**Screening rhodium-doped crystals for a chosen substitution energy**

Here 10 rhodium-doped crystals are screened for a substitution energy of 9.807 eV, with a tolerance of 0.300 eV, by calculating one candidate after the other with PBEsol in VASP. Here are the values of distance to the site's neighbours for the candidates, all from earlier calculations:

| candidate | crystal structure | defect | mean distance to neighbours (Å) |
|---|---|---|---|
| TiAl3Cu | P3m1 | Rh-doped, cell of 30 atoms | 2.6683 |
| HfO2 | P4_2/nmc | Rh-doped, cell of 24 atoms | 1.9737 |
| TiN | rock salt | Rh-doped, cell of 32 atoms | 2.1378 |
| InCuSe2 | I-42d | Rh-doped, cell of 32 atoms | 2.4029 |
| ZnO | wurtzite | Rh-doped, cell of 36 atoms | 2.1120 |
| Co | Fd-3m | Rh-doped, cell of 24 atoms | 2.7139 |
| Al4CoNi3 | P4/mmm | Rh-doped, cell of 32 atoms | 2.5133 |
| SnS2 | I4_1/amd | Rh-doped, cell of 24 atoms | 2.3569 |
| NiO | R-3m | Rh-doped, cell of 28 atoms | 2.0884 |
| ZnS | P6_3mc | Rh-doped, cell of 36 atoms | 2.3347 |

In earlier results for rhodium-doped crystals, those with a larger distance to the site's neighbours have mostly had a lower substitution energy, and this guides the choice here.

The search begins with Rh-doped SnS2, for which the substitution energy is 0.127 eV. That is too low, so the next candidate should have a distance to the site's neighbours that is smaller: Rh-doped HfO2, with 1.9737 Å. It gives 9.896 eV. The calculation for Rh-doped HfO2 gives 9.896 eV, which satisfies the target, and the search ends after two runs.